Runs at different values of the pressure were performed with PBEsol in VASP in order to bring the maximum zone-centre phonon frequency without LO shift of Ni3Ge (Cu3Au type) to 320.9 cm⁻¹, within 2.0 cm⁻¹. Only the settings 0, 4, 8 and 12 GPa could be sampled in the runs.

At 0 GPa, a value of 297.5 cm⁻¹ is obtained. With the first run placed at the extreme setting and its value too low, all remaining candidates lay on one side. Of these, 8 GPa was calculated next and yielded 320.5 cm⁻¹. The result therefore agrees with the target of 320.9 cm⁻¹ within the tolerance, so no further runs were made. In total, two runs were required.